The lattice parameter a of LiBeP (P4/nmm) depends on the share of Li replaced by Ag. Runs with PBE in GPAW are used to find where it comes to 3.7041 Å, within 0.0050 Å. Runs can only be done at 0, 25, 50, 75 and 100 %. Nothing in between is available.

The search begins at 0 %, with a result of 3.6145 Å. Run 1 was at an end of the available range. The value was too low. The search continues on the one remaining side. Setting 25 % gives 3.6318 Å. The target is still ahead in the same direction. At 75 %, the result is 3.6808 Å. A straight line through the two latest runs crosses the target at about 99 %. The run at 100 %, nearest to this, gives 3.7063 Å. The target of 3.7041 Å is met within the tolerance, and the search finishes after four runs.